**Share of Hf replaced by Ti and the lattice parameter c of ZrHf3O8 (I-42m)**

Using PBE in VASP 6.6.1, I searched for the share of Hf replaced by Ti at which ZrHf3O8 (I-42m) has a lattice parameter c of 10.61 Å, within 0.01 Å. The answer has to come from runs at 0, 33.3, 66.7 and 100 %, as I cannot run at any other setting.

I started at 0 %, which gives 10.48 Å.

My first run used a setting at one end of the range, and its value came out too low. That leaves only the settings on one side, so I ran 33.3 % next. It gives 10.51 Å.

Not yet far enough, though in the right direction. At 100 % the result is 10.61 Å.

That result lies close enough to the target of 10.61 Å, and the search stops after three runs.